**Searching crystals that contain nickel for a target density**

Which of 12 crystals that contain nickel has a density of 9.2 g/cm³, within 0.5 g/cm³? We calculated the density with SevenNet-l3i5 in SevenNet, one candidate at a time.

The mean atomic mass of each candidate is known and given in the table.

| candidate | structure | mean atomic mass (u) |
|---|---|---|
| Ti2NiPtSi2 | Pmn2_1 | 67.61 |
| Ga2NiSe2S2 | C2 | 60.03 |
| Co2NiAg | I4/mmm | 71.11 |
| Sr2NiReO6 | Fm-3m | 51.61 |
| Ni3P2O8 | P2_1/c | 28.16 |
| Ti7NiSi8 | Pm | 38.65 |
| CrFeNi2 | Pmmm | 56.31 |
| NiPt | P4/mmm | 126.89 |
| NiIr3 | Cu3Au type | 158.84 |
| NiAg | R-3m | 83.28 |
| Mn3AlNi4 | Im-3m | 53.32 |
| CaNi2Si2 | I4/mmm | 42.73 |

Earlier results for crystals that contain nickel show that those with a higher mean atomic mass mostly have a higher density. We used this to guide the choice.

The first candidate is CrFeNi2. Its density is 8.5 g/cm³. To raise the result, we chose Ti2NiPtSi2, whose mean atomic mass is higher (67.61 u). This gives 7.9 g/cm³. The result for Ti2NiPtSi2 moved away from the target, against the rule of thumb. The mean atomic mass is not all that counts. To raise the result, we chose NiAg, whose mean atomic mass is higher (83.28 u). This gives 9.4 g/cm³. This crystal meets the target of 9.2 g/cm³, and the search ends.